Searching crystals that contain oxygen for a given electronic permittivity

Using PBEsol in Quantum ESPRESSO 7.5, I calculate the electronic permittivity of 10 crystals that contain oxygen one by one until one comes to 6.18, within 0.10. The crystal structures come from an earlier relaxation with LDA.

From earlier calculations I already know the band gap of every candidate:

```
candidate         structure  band gap (eV)
MgO             zinc blende           3.69
BaTiO3                 Amm2           2.05
BaTiO3     cubic perovskite           1.83
BaTiO3                  R3m           2.15
LiAlO2                 R-3m           6.72
AlAgO2                 R-3m           1.03
BaZrO3     cubic perovskite           3.20
GeO2                 rutile           1.90
SiO2                 rutile           5.66
HfO2                 rutile           4.08
```

I choose the candidates using a trend from earlier results: among crystals that contain oxygen, the electronic permittivity is mostly lower where the band gap is larger.

The first candidate is SiO2, and its electronic permittivity comes out as 3.46. Too low. The next candidate should have a smaller band gap, so I pick BaTiO3 (Amm2) (2.05 eV), which gives 6.24. So this crystal is the one I wanted, and I stop here.